Among 9 crystals that contain selenium, the aim was to find one whose density is 5.44 g/cm³, give or take 0.10 g/cm³. Each candidate was calculated in turn with PBE0, using the unnamed plane-wave code. For guidance, the table below gives the known mean atomic mass of each candidate.

| candidate | mean atomic mass (u) |
|---|---|
| Bi2SeO2 (I4/mmm) | 105.8 |
| GaCuSe2 (I-42d) | 72.8 |
| ZnSe (wurtzite) | 72.2 |
| ZnHgSe2 (Cm) | 106.0 |
| HgSe (wurtzite) | 139.8 |
| CuBSe2 (I-42d) | 58.1 |
| InCuSe2 (I-42d) | 84.1 |
| Sn5PbSe6 (C2/m) | 106.2 |
| AlCuSe2 (I-42d) | 62.1 |

I chose candidates with one trend in mind: in earlier results for crystals that contain selenium, those with a higher mean atomic mass tend to have a higher density.

1. First up was ZnHgSe2, at 6.74 g/cm³.
2. Too high, so I moved to a crystal with a lower mean atomic mass, namely InCuSe2 (84.1 u), which gave 5.63 g/cm³.
3. A straight line through the last two results puts the target at a mean atomic mass of about 80.4 u. Of those left, GaCuSe2 comes nearest with 72.8 u, and it gave 5.47 g/cm³.

This crystal fits the target, so no further candidates needed checking.